Among 14 crystals of three elements, we look for a Young's modulus of 246 GPa, within 10 GPa. Calculations with PBE in CP2K handle one candidate at a time. Each candidate's volume per atom is already known from past calculations. The table gathers them in one place.

| candidate | volume per atom (Å³) |
|---|---|
| LiIn2Ir (Heusler) | 17.623 |
| NbTeF2 (P4/mmm) | 23.144 |
| GeSnO4 (F-43m) | 25.290 |
| AlB3P4 (P-43m) | 13.961 |
| LuYCu2 (Heusler) | 20.448 |
| Ta2CS (R-3m) | 13.790 |
| Al2InSb3 (Imm2) | 32.362 |
| Ta3P2C (R32) | 14.503 |
| NbAlC2 (P4/mmm) | 10.549 |
| Rb2PtBr6 (Fm-3m) | 34.612 |
| ZrTaGe2 (Pmmm) | 18.224 |
| Li2PdH4 (I4/mmm) | 9.658 |
| SrHfSe3 (cubic perovskite) | 28.437 |
| Ge2PbSe3 (P-3m1) | 25.191 |

For crystals of three elements, the volume per atom and the Young's modulus tend to move in opposite directions. Earlier results show that a larger volume per atom mostly means a lower Young's modulus. The search follows that hint.

First up is NbTeF2, with a result of 90 GPa.

That is too low, so the next candidate should have a smaller volume per atom. The choice is NbAlC2, whose volume per atom is 10.549 Å³. It gives 388 GPa.

Drawing a straight line through the last two results suggests a volume per atom of about 16.551 Å³. Next is LiIn2Ir, which comes nearest with 17.623 Å³. It returns 98 GPa.

By a linear estimate, the target sits at a volume per atom of about 14.013 Å³. The best match left is AlB3P4, whose volume per atom is 13.961 Å³. The calculation gives 246 GPa.

This crystal matches 246 GPa closely enough. The search is over.